At what share of Br replaced by I does the mean nearest-neighbour distance of Cs2SnPbBr6 (P4/mmm) come to 3.130 Å, within 0.001 Å? This is settled by calculations with PBEsol in GPAW. Calculations are available only at 0, 16.7, 66.7, 83.3 and 100 %.

The search starts at 66.7 %, which gives 3.265 Å.

The value exceeds the target, and the way to go is not yet known. A run at 0 % gives 3.130 Å. This lies within the tolerance, and the search ends after two runs.